### Screening crystals that contain barium by band gap

We have 12 crystals that contain barium. We want one with a band gap of 0.47 eV, give or take 0.08 eV. Each candidate is calculated in turn with PBE in Elk. The geometries come from an earlier relaxation with PBEsol.

The mean atomic mass is available for all candidates:

```
candidate                  mean atomic mass (u)
BaSnO3 (cubic perovskite)                    61
Ba3SrO4 (Pm-3m)                              70
Ba3Li (Fm-3m)                               105
BaPbO3 (cubic perovskite)                    79
BaSrLi2H6 (P4/mmm)                           24
BaSn2 (P-3m1)                               125
Ba3PbO (Pm-3m)                              127
BaLiGaP2 (I-4m2)                             55
BaPbS2 (R-3m)                               102
BaNbO3 (cubic perovskite)                    56
BaCaF4 (R-3m)                                42
BaCdBiF (P4/nmm)                            119
```

Among crystals that contain barium, a higher mean atomic mass mostly goes with a smaller band gap. Earlier results show this. It guides which candidate to try next.

The first candidate is BaNbO3. Its band gap comes out as 0.00 eV. We are below the target. We pick a crystal with a lower mean atomic mass. That is BaCaF4, with 42 u, and it gives 6.64 eV. Drawing a straight line through the last two results gives about 55 u for the mean atomic mass. Of those left, BaLiGaP2 (55 u) is nearest: 0.48 eV. This is the crystal we wanted. No further candidates are needed.